**Which pressure brings Ge2C3 (R3m) to the wanted volume per atom?**

This report tracks a search: we vary the pressure for Ge2C3 (R3m) until its volume per atom reaches 10.92 Å³ within 0.03 Å³, calculating with rVV10 in the unnamed plane-wave code. We restrict the search to 0, 2, 4, 6 and 8 GPa, since the setup allows runs at these settings only.

We start at 0 GPa and get 11.69 Å³.

The last run leaves the value too high. It is known that pressure lowers the volume per atom. Accordingly, the next run takes 2 GPa, giving 11.42 Å³.

The last two runs define a straight line that meets the target at roughly 5.7 GPa. We take 6 GPa, the nearest available setting, and obtain 11.01 Å³.

The last step goes the right way but not far enough, so we continue to 8 GPa. It gives 10.86 Å³.

Neither 6 GPa nor 8 GPa reaches the tolerance, although 10.92 Å³ lies between their results. The search therefore stops with 8 GPa as the nearest setting, giving 10.86 Å³, and estimates by a straight line that the target falls at about 7.2 GPa.

For reference, the table below gives each run described so far, in the order of execution.

```
pressure (GPa)	volume per atom (Å³)
0	11.69
2	11.42
6	11.01
8	10.86
```